To find the share of Al replaced by Ga at which AlAgO2 (R-3m) attains a density of 6.65 g/cm³, within 0.05 g/cm³, we performed a series of r2SCAN calculations with the unnamed code. Since runs are possible only at 0, 33.3, 66.7 and 100 %, the answer is restricted to these values.

The search started from 100 %, which gives a value of 7.27 g/cm³. With the first run at the edge of the range giving too high a value, the search could continue in one direction only, and the run at 66.7 % then gave 6.96 g/cm³. A straight line through the last two results reaches the target at about 33 %. The nearest available setting is 33.3 %, which gives 6.64 g/cm³. This is close enough to the target of 6.65 g/cm³ to fall within the tolerance, which ended the search.